At which strain along [001] under uniaxial stress does the volume per atom of Eu2TeS (P4/mmm) come to 30.259 Å³, within 0.050 Å³? Calculations with MACE-MPA-0 in MACE give the answer. Keep in mind that runs exist for -2, -1, 0, +1 and +2 % only.

A first calculation at 0 % yields 30.503 Å³. At this point the result is too high. It is known that stretching a crystal usually gives it more volume. The search therefore continues with −2 %, and the value becomes 30.046 Å³. A straight line through the two latest points meets the target at roughly −1.1 %, so the next run is at the nearest available setting, −1 %. It yields 30.274 Å³. This is within the tolerance, so the search stops here.